Search for TiNbV2O8 (Pmmm): at what strain along [100] under uniaxial stress is the maximum atomic spin moment equal to 1.11 μB, within 0.01 μB? Each run is a PBE calculation in Quantum ESPRESSO. Runs are available only at -1.6, -0.8, 0, +0.8 and +1.6 %.

Starting at +0.8 % gives 1.09 μB. Too low. A second run at -0.8 % shows which way to go. It gives 1.04 μB. A straight line through the two latest runs meets the target at about +1.44 %. At +1.6 %, the nearest setting, the run gives 1.11 μB. This is within the tolerance. The search ends.

All runs are listed below in the order in which they were made.

| strain (%) | max. spin moment of an atom (μB) |
|---|---|
| 0.8 | 1.09 |
| -0.8 | 1.04 |
| 1.6 | 1.11 |